This section seeks, among 15 crystals of space group P4/mmm, one whose mean nearest-neighbour distance is 2.09 Å within 0.02 Å. Each candidate is calculated in turn with MACE-MPA-0 in MACE.

Listed below is the mean atomic mass of each candidate, which is already known.

\begin{tabular}{lr}
\hline
candidate & mean atomic mass (u) \\
\hline
Ca2TiRuO6 & 33 \\
FePd3 & 94 \\
Ca2Cd2SO3 & 48 \\
Sr3Hf2TiO9 & 54 \\
RbHf2InO6 & 65 \\
Ba2CdHgO4 & 81 \\
Na2Hf2O5 & 54 \\
Sr2TaInO6 & 57 \\
Ba4Zr3TiO12 & 53 \\
Rb2TaNbO6 & 54 \\
FeNiPt2 & 126 \\
ZrAl2PbO6 & 45 \\
BaFeSn2O6 & 53 \\
LaBi2BrO4 & 88 \\
MnFe2CoNi8 & 58 \\
\hline
\end{tabular}

Among crystals of space group P4/mmm, a higher mean atomic mass has mostly gone with a larger mean nearest-neighbour distance in earlier results, and the choice of candidates follows this. First, FePd3 is calculated, giving a mean nearest-neighbour distance of 2.76 Å. To bring the value down, the next candidate is Ca2TiRuO6, whose mean atomic mass is lower at 33 u. The result is 2.10 Å. Since the result is close enough to the target of 2.09 Å, this is the crystal sought, found after two runs.